# Locating the pressure at which SrSe (rock salt) reaches a target mean nearest-neighbour distance

For SrSe (rock salt), we vary the pressure until the mean nearest-neighbour distance matches 2.99 Å within 0.01 Å. All runs use PET-MAD-S 1.6+D3(BJ) in UPET 0.3.1. The available settings are limited to 0, 2, 4 and 8 GPa.

At 0 GPa, the first calculation yields 3.12 Å. We know that pressure usually brings the atoms closer together. As the present value is too high, the search continues with 4 GPa and obtains 3.04 Å. From a straight line through the two most recent runs, the target lies at roughly 6.5 GPa. At 8 GPa, the closest available setting, we find 2.98 Å. The result meets the target of 2.99 Å within the tolerance, so the search stops after three runs.